This protocol describes a search through 11 films that contain cadmium for an ionisation energy of 5.91 eV, within 0.03 eV. The candidates are calculated one by one with GPAW at the r2SCAN level. The table below lists the band gap of each candidate, known from earlier calculations.

```
candidate,crystal structure,film,band gap (eV)
CdSe(110),zinc blende,8.6 Å,1.76
ZnCdO2(11-20),R3m,5.1 Å,1.31
CdSnAs2(110),I-42d,4.3 Å,1.31
CdSeO4(100),Pmn2_1,13.1 Å,2.81
ZnCdTe2(11-20),P3m1,4.4 Å,2.87
Zn2CdS3(110),Cmc2_1,5.8 Å,2.77
CdHgSeS(11-20),R3m,8.5 Å,1.37
Cd5Se2S3(010),Cm,6.3 Å,2.00
Cd5HgS6(010),Cm,6.3 Å,1.89
BaCdPF(100),P4/nmm,6.6 Å,1.03
Cd2PI(11-20),P3m1,4.3 Å,2.54
```

Among films that contain cadmium, a larger band gap mostly goes with a higher ionisation energy, as earlier results show. We use this to choose which candidate to calculate.

We begin with CdSeO4(100). Result: 8.24 eV.

That is too high, so a crystal with a smaller band gap is next: ZnCdO2(11-20), with a band gap of 1.31 eV. It gives 5.73 eV.

From a linear estimate through the two most recent results, the target should lie at a band gap of about 1.42 eV. The next candidate is CdHgSeS(11-20), with 1.37 eV, and it gives 5.89 eV.

That meets the target of 5.91 eV, so the search stops with this crystal.